The aim here is to find, among 12 crystals of space group P3m1 that contain nitrogen, one with a minimum optical phonon frequency of 68 cm⁻¹ to within 5 cm⁻¹. Each candidate is calculated in turn using PBEsol in the unnamed code.

The table below summarizes what earlier calculations give for the bulk modulus of each candidate.

<table>
<tr><th>candidate</th><th>bulk modulus (GPa)</th></tr>
<tr><td>NbMo2CN2</td><td>357.90</td></tr>
<tr><td>Al6PN5</td><td>160.34</td></tr>
<tr><td>AlGa2AsN2</td><td>113.39</td></tr>
<tr><td>Ti2MoCN2</td><td>308.48</td></tr>
<tr><td>Al2In4PN5</td><td>129.10</td></tr>
<tr><td>AlMoN2</td><td>225.92</td></tr>
<tr><td>Ga3InAs2N2</td><td>87.63</td></tr>
<tr><td>Al2GaB3N6</td><td>251.24</td></tr>
<tr><td>Ga2In4As3N3</td><td>82.25</td></tr>
<tr><td>TaVCN</td><td>322.20</td></tr>
<tr><td>Zr2TiMoN4</td><td>270.34</td></tr>
<tr><td>ScIn5N6</td><td>137.85</td></tr>
</table>

For crystals of space group P3m1 that contain nitrogen, a higher bulk modulus has mostly gone along with a higher minimum optical phonon frequency in earlier results. That trend guides which candidate to try. First up is TaVCN, which gives 194 cm⁻¹. Too high, so a lower bulk modulus is called for. The next choice is AlGa2AsN2, at 113.39 GPa, and it yields 59 cm⁻¹. From a linear estimate based on the last two results, the target lies at a bulk modulus of about 127.31 GPa. Among those left, Al2In4PN5 is nearest (129.10 GPa) and gives 39 cm⁻¹. Here the trend fails: Al2In4PN5 lands further from the target, so factors other than the bulk modulus must play a part. The search goes on. Since the result is below the target, the next candidate should have a higher bulk modulus. We pick Al6PN5 (160.34 GPa), which gives 71 cm⁻¹. So this crystal is the one sought, found in four runs.